Searching crystals that contain indium for one with the wanted mean nearest-neighbour distance

The question was which of these 11 crystals that contain indium reaches a mean nearest-neighbour distance of 2.5705 Å, give or take 0.0200 Å. I worked through them one by one with PBE in VASP.

The table below gives the mean atomic mass of each candidate, known before the search.

```
candidate     structure  mean atomic mass (u)
GaInO3           I4/mcm                    47
In4SbAs2P         P-42m                    95
Al5GaInAs7           Cm                    60
YSc2Ga2InN6          C2                    43
Cs2RbInF6         Fm-3m                    58
In2Ag2Au3Sn2       Imm2                   142
CsTi2InO6        P4/mmm                    44
ScGaInAs3          I4mm                    76
GaInP2             R-3m                    62
In3B2Sb3As2         R3m                    88
GaIn2BBi4          P3m1                   143
```

I chose with one rule in mind: for crystals that contain indium, earlier results show the mean atomic mass and the mean nearest-neighbour distance mostly rise together, so a higher mean atomic mass points to a larger mean nearest-neighbour distance.

First up was GaInP2, at 2.6368 Å. The result exceeded the target, and a candidate with a lower mean atomic mass was chosen, Cs2RbInF6 at 58 u. This gave 2.4342 Å. That was too low. I tried Al5GaInAs7 next, with a mean atomic mass of 60 u, which is higher, and found 2.4918 Å. I've now made three runs in total and found no crystal that fits. Given the rule I followed in choosing candidates, the results point to a mean atomic mass somewhere from 60 u to 62 u, yet no remaining candidate sits in that interval. GaInP2 came nearest, with 2.6368 Å.